Solving for biaxial strain in the (010) plane: the mean nearest-neighbour distance of Si2N2O (Cmc2_1)

Which biaxial strain in the (010) plane yields a mean nearest-neighbour distance of 1.6750 Å (within 0.0010 Å) for Si2N2O (Cmc2_1)? We answer with PBE calculations in GPAW. Only -3.6, -2.4, -1.2 and 0 % are available as settings for the runs.

At 0 %, the first calculation yields 1.6852 Å.

The current result is too high. We use the fact that stretching a crystal usually moves its atoms apart and choose -2.4 % as the next setting. This run gives 1.6728 Å.

The target lies between the results at -2.4 % and 0 %, so we run at -1.2 %, between them. It gives 1.6785 Å.

No available setting meets the tolerance. The neighbours -2.4 % and -1.2 % bracket the target 1.6750 Å, and -2.4 % comes closest with 1.6728 Å. Linear interpolation between them puts the target at about -1.9 %.